For Si2Ge2SnC (Imm2), I searched for the biaxial strain in the (100) plane that brings the density to 4.47 g/cm³ ± 0.02 g/cm³. All runs used PBE in GPAW 26.7.0. Only the settings 0, +1.2, +2.4 and +3.6 % are open to me for calculations.

I started at 0 % and obtained 4.68 g/cm³. So far the result is too high. It is known that stretching a crystal usually lowers its density. On that basis I continued with +1.2 %, which gave 4.59 g/cm³. The linear estimate from the two latest runs is +2.8 %. Taking the nearest setting, +2.4 %, I obtained 4.50 g/cm³. The last step went the right way but not far enough, so I ran +3.6 % next. It gave 4.41 g/cm³. I found no setting that gives 4.47 g/cm³ within the tolerance. The settings +2.4 % and +3.6 % are adjacent, and their results lie on either side of the target without reaching it. Of the two, +2.4 % comes closest with 4.50 g/cm³. Interpolating linearly, the target would be reached at about +2.8 %.

The table below lists all runs described above in the order in which I made them.

| strain (%) | density (g/cm³) |
|---|---|
| 0 | 4.68 |
| 1.2 | 4.59 |
| 2.4 | 4.50 |
| 3.6 | 4.41 |